Here I determine the thickness of a film with (111) faces at which TiAl3 (Cu3Au type) reaches a surface energy of 1.09 J/m², within 0.01 J/m², by calculation with r2SCAN in VASP 6.6.1. For the calculations, I am limited to 4.6, 6.8, 9.1 and 11.4 Å.

I start at 4.6 Å, which gives 1.38 J/m².

Starting from the extreme setting gave a value that is too high, so I move inward to 9.1 Å. The result is 1.11 J/m².

Since the last step helped but did not reach the target, I go further, to 11.4 Å. The result is 1.09 J/m².

I am now within the tolerance of the target and stop after three runs.